## Target formation energy for ZrSO (P2_13): a search over share of S replaced by Te

Using PBE in the unnamed plane-wave code, I look for the share of S replaced by Te at which ZrSO (P2_13) reaches a formation energy of -2.203 eV/atom, within 0.030 eV/atom. Available settings: 0, 25, 50, 75 and 100 %. Calculations at other settings are not possible.

At 100 %, the result is -1.953 eV/atom.

My first run used the setting at one end of the range, and its result came out too high. That leaves only settings on one side, so I ran 75 % next, which gives -2.069 eV/atom.

A linear estimate from the two latest runs gives about 46 %. The closest setting I can use is 50 %. It gives -2.201 eV/atom.

That is within the tolerance, so the search ends here.

Below are the runs described above, listed from first to last.

<table>
<tr><th>share replaced (%)</th><th>formation energy (eV/atom)</th></tr>
<tr><td>100</td><td>-1.953</td></tr>
<tr><td>75</td><td>-2.069</td></tr>
<tr><td>50</td><td>-2.201</td></tr>
</table>